Search among crystals that contain magnesium for a target maximum zone-centre phonon frequency without LO shift

Goal: find among 14 crystals that contain magnesium a crystal whose maximum zone-centre phonon frequency without LO shift is 277.8 cm⁻¹, within 20.0 cm⁻¹. Each candidate was calculated separately with PBEsol in VASP.

The table below lists the bulk modulus of each candidate, taken from earlier calculations.

\begin{tabular}{lrr}
\hline
candidate & structure & bulk modulus (GPa) \\
\hline
MgAg2 & cubic Laves & 85 \\
SrMg2 & P6\_3/mmc & 27 \\
Mg3P & Cu3Au type & 53 \\
SrMg2AlIn & I4mm & 40 \\
MgZn3O4 & Cm & 139 \\
SrMg2Bi2 & P-3m1 & 36 \\
Mg3TeSeS & P3m1 & 45 \\
MgHg2Te3 & P3m1 & 40 \\
Mg3Te2Se & P3m1 & 39 \\
MgZnSe2 & Cm & 55 \\
Mg2CdAg & Heusler & 62 \\
Mg4ZnCdO6 & P2/m & 159 \\
MgSnN2 & P3m1 & 123 \\
MgZnO2 & P-4m2 & 133 \\
\hline
\end{tabular}

For crystals that contain magnesium, earlier results indicated that the maximum zone-centre phonon frequency without LO shift is mostly higher where the bulk modulus is higher. The choice was guided by this.

A first calculation for MgZn3O4 gave 547.5 cm⁻¹.

The value was above the target. We moved to a lower bulk modulus and took Mg2CdAg (62 GPa), which gave 225.0 cm⁻¹.

The last two results, on a straight line, pointed to a bulk modulus of about 75 GPa. Among those left, MgAg2 (85 GPa) was nearest. Its result was 265.4 cm⁻¹.

So this was the crystal in question, found after three runs.